The aim is to find, among 13 crystals that contain aluminium, one with a density of 4.949 g/cm³, within 0.200 g/cm³. We calculate the density for one candidate at a time with PBE in Quantum ESPRESSO.

The table below gives the known mean atomic mass of each candidate.

| candidate | structure | mean atomic mass (u) |
|---|---|---|
| AlCoMo | P31m | 61 |
| Sc5Al2N7 | R-3m | 27 |
| AlPb3 | Cu3Au type | 162 |
| AlP2 | P6/mmm | 30 |
| Al5InAs5P | Cm | 55 |
| AlAu3 | Cu3Au type | 154 |
| K2ZrAlBO6 | R3m | 28 |
| Mn2AlC2 | Cmmm | 32 |
| Li2AlAg | F-43m | 37 |
| Al2Mo | antifluorite | 50 |
| LaScAl2O6 | P3m1 | 33 |
| Al2CS | R-3m | 25 |
| LiAlTe2 | R-3m | 72 |

For crystals that contain aluminium, earlier results point to a rule: a higher mean atomic mass usually means a higher density. That guides the choice of candidates.

We start with AlPb3, which gives 9.251 g/cm³.

The result is above the target, so the next candidate should have a lower mean atomic mass. LiAlTe2, with 72 u, comes out at 4.853 g/cm³.

This is the crystal the search was after, found after two runs.